The strain along [100] under uniaxial stress needed for a chosen volume per atom in MnNiF4 (Cmmm)

The question is at which strain along [100] under uniaxial stress the volume per atom of MnNiF4 (Cmmm) reaches 11.83 Å³, within 0.01 Å³. We answer it with PBEsol calculations in GPAW. Any run has to use one of -2.4, -1.6, -0.8 and 0 %. Settings in between are not available.

We start at 0 % and get 11.89 Å³.

The value so far is too high. Since stretching a crystal usually gives it more volume, the next setting to try is -0.8 %, and it gives 11.83 Å³. The result matches 11.83 Å³ within the tolerance, which ends the search after two runs.